The aim was to find the share of Sb replaced by As at which the longitudinal speed of sound of GaSb (zinc blende) reached 4.34 km/s, within 0.03 km/s. This was determined by calculations with PET-OMat-S in UPET. Only the settings 0, 25, 50, 75 and 100 % were accessible to the calculations.

The first run, at 75 %, gave 4.44 km/s. The result exceeded the target. With only one run, the direction of change was not yet known, so a further run was made at 100 %, which gave 4.67 km/s. Since the previous step moved away from the target, the setting was changed to 25 %, on the opposite side. The result was 4.07 km/s. From a linear estimate based on the last two runs, the target was expected at about 59 %. The next run, at 50 %, gave 4.29 km/s. Between the neighbouring settings 50 % and 75 % the value passed the target of 4.34 km/s, yet both results remained outside the tolerance. Setting 50 % gave the closest value, 4.29 km/s, and a straight line through the two results reached the target near 58 %.